How I picked one of the crystals that contain germanium for its bulk modulus

Here the goal is a bulk modulus of 207 GPa, to within 6 GPa, among 10 crystals that contain germanium. I did the calculations one by one with MACE-MPA-0 in MACE. I collected the volume per atom of the candidates from earlier calculations in this table:

```
candidate,volume per atom (Å³)
In2CdGeP4 (I-42m),24.887
LaGaGe (P-6m2),23.452
HfSiGeSnO8 (P2),10.307
NiPt7Si5Ge3 (Pm),15.453
Co3PdSiGe (Pmma),12.309
Cu4Hg2GePbSe2S6 (Cm),22.517
ZrTiGe2O8 (Immm),10.892
SiGe3Sn6 (R3m),30.078
GaAuGeTe3Se (P1),30.548
ZnCu2GeTe4 (Aem2),28.392
```

In earlier results for crystals that contain germanium, the ones with a larger volume per atom mostly had a lower bulk modulus, which is what I used here.

I began with Cu4Hg2GePbSe2S6. Its bulk modulus comes out at 55 GPa. The value is too low, so HfSiGeSnO8 is tried next for its smaller volume per atom of 10.307 Å³. It gives 203 GPa. So this crystal is the answer, after two runs.